This search runs through 13 crystals of space group R3 one at a time, calculating the band gap with LDA in FLEUR, until one gives 3.007 eV within 0.200 eV. The crystal structures were relaxed beforehand with PBEsol.

The mean atomic mass of every candidate is already known and is listed below.

| candidate | mean atomic mass (u) |
|---|---|
| Co3IrSi4 | 60 |
| Mg2SiGeO6 | 25 |
| Cd2GeSnO6 | 51 |
| Al2GaInO6 | 33 |
| ScAl3O6 | 22 |
| HfZn2SiO6 | 43 |
| Ti3V3GaGe | 55 |
| Nb3V3GaGe | 72 |
| Zr3Hf3C2N2 | 86 |
| Os4Si3Ge | 115 |
| NaLiNb2O6 | 31 |
| NaNb2AgO6 | 41 |
| HfTiCd2O6 | 55 |

Among crystals of space group R3, a higher mean atomic mass has mostly gone with a smaller band gap in earlier results. The search uses this as a guide.

The first candidate is NaNb2AgO6. Its band gap comes out as 1.944 eV. The result falls short of the target. Next comes Mg2SiGeO6, whose mean atomic mass is lower at 25 u. Result: 4.551 eV. Fitting a straight line to the last two points places the target near a mean atomic mass of 34 u. Al2GaInO6, with 33 u, is nearest among those left and yields 3.160 eV. This crystal is the one sought, and the search stops after three runs.